This search goes through 10 crystals of space group P31m that contain tellurium to find one with a density of 4.488 g/cm³, within 0.070 g/cm³. Candidates are calculated one by one with PET-OMat-S, using UPET. Below, the candidates are listed together with their mean atomic mass, which is known beforehand.

| candidate | mean atomic mass (u) |
|---|---|
| Mg3Zn3TeSe3S2 | 58.14 |
| Mg6Te5Se | 71.90 |
| Cd6Te5Se | 115.95 |
| Cd6TeSe2S3 | 88.02 |
| Zn3Pb3TeSe3S2 | 103.86 |
| Zn3Hg3TeSe3S2 | 102.21 |
| Mg3Zn2CdTe6 | 90.14 |
| Zn3Cd3TeSe3S2 | 80.17 |
| Cd12TeSe2S9 | 80.13 |
| Cd12Te2SeS9 | 82.15 |

To decide which candidate to try, we use what is known about crystals of space group P31m that contain tellurium. Earlier results show that those with a higher mean atomic mass mostly have a higher density.

1. Starting with Mg6Te5Se, we obtain 3.603 g/cm³.
2. The value is short of the target, so a crystal with a higher mean atomic mass comes next. For Mg3Zn2CdTe6, with 90.14 u, the result is 4.519 g/cm³.

No further crystals need to be checked, because this result is within the tolerance. This crystal is the one that was looked for.